## Biaxial strain in the (001) plane and the volume per atom of ZnCoO2 (Cm): locating a target value

The task is to find the biaxial strain in the (001) plane at which ZnCoO2 (Cm) has a volume per atom of 11.82 Å³. A deviation of 0.02 Å³ is allowed. Each run is a calculation with rigid-ion Morse, done in LAMMPS 22 Jul 2025. Only the following settings can be computed: -2.25, -1.5, -0.75 and 0 %.

The first setting is -1.5 %. The value there is 11.61 Å³. We have a value that is too low. It is known that stretching a crystal usually gives it more volume. This points to -0.75 % as the next setting. That run gives 11.72 Å³. A linear estimate from the last two runs gives about -0.07 %. The nearest available setting is 0 %. There we get 11.82 Å³. The target of 11.82 Å³ is reached within the tolerance. The search ends after three runs.